Which of 14 films that contain palladium has a maximum atomic spin moment of 2.07 μB, within 0.10 μB? We answer this by calculating the maximum atomic spin moment of one candidate after another with PBEsol in SIESTA 5.4.2. For each candidate, the density of states near the Fermi level from earlier calculations is given below.

| candidate | crystal structure | film | DOS within 0.2 eV of the Fermi level (states/eV per atom) |
|---|---|---|---|
| Ni3Pd(110) | Pmmm | 4.1 Å | 1.944 |
| FePdSi4(11-20) | R-3m | 3.8 Å | 0.518 |
| SrFePdGe2(100) | I-4m2 | 8.5 Å | 0.639 |
| Ni4Pd(001) | C2/m | 5.3 Å | 1.898 |
| FePd(10-10) | R-3m | 5.4 Å | 0.881 |
| CoPdSn2(10-10) | P-3m1 | 3.4 Å | 1.272 |
| NiPd(001) | – | 9 Å, Pd at the surface | 1.526 |
| Mn2Co4Pd3(001) | – | 12 Å, Mn at the surface | 0.904 |
| CoNi2Pd(001) | – | 9 Å, Co at the surface | 1.526 |
| Ni2PdPt(001) | – | 9 Å, Pt at the surface | 1.525 |
| Ni2Pd(11-20) | P-3m1 | 6.5 Å | 1.780 |
| Fe2Co4Pd3(001) | – | 12 Å, Fe at the surface | 1.235 |
| CoPdO2(11-20) | R-3m | 7.0 Å | 0.554 |
| Ta5V3Pd(100) | – | 10 Å, V at the surface | 1.263 |

The choice of candidates follows a trend from earlier results for films that contain palladium: a higher density of states near the Fermi level mostly comes with a smaller maximum atomic spin moment.

1. NiPd(001) is calculated first and gives a maximum atomic spin moment of 0.84 μB.
2. Being below the target, the result calls for a lower density of states near the Fermi level. The next candidate, Mn2Co4Pd3(001) at 0.904 states/eV per atom, gives 4.17 μB.
3. Drawing a straight line through the last two points gives a density of states near the Fermi level of about 1.296 states/eV per atom for the target. CoPdSn2(10-10), with 1.272 states/eV per atom, is the nearest of those left and gives 1.16 μB.
4. Linear estimation from the last two results points to a density of states near the Fermi level of about 1.161 states/eV per atom. We take Fe2Co4Pd3(001), whose density of states near the Fermi level of 1.235 states/eV per atom is the closest available, and obtain 3.19 μB.
5. Being above the target, the result calls for a higher density of states near the Fermi level. The next candidate, Ta5V3Pd(100) at 1.263 states/eV per atom, gives 2.18 μB.

No untried candidate has a density of states near the Fermi level in the interval from 1.263 states/eV per atom to 1.272 states/eV per atom, which is where the results and the search rule locate the wanted crystal. The search therefore stops here. The nearest result was that of Ta5V3Pd(100), 2.18 μB.